# Searching over biaxial strain in the (10-10) plane for a target density in WSi2 (P6_222)

Our question: at what biaxial strain in the (10-10) plane does the density of WSi2 (P6_222) reach 9.71 g/cm³, within 0.02 g/cm³? We answer it with r2SCAN calculations in VASP. We can only run the calculation at a fixed set of settings. These are 0, +0.75, +1.5 and +2.25 %.

First try: +2.25 %. This gives 9.61 g/cm³. So far the value is too low. Since stretching a crystal usually lowers its density, the search moves to +1.5 %. That run gives 9.72 g/cm³. That is within the tolerance, so the search ends. Between the runs, interpolation places exactly 9.71 g/cm³ near +1.568 %.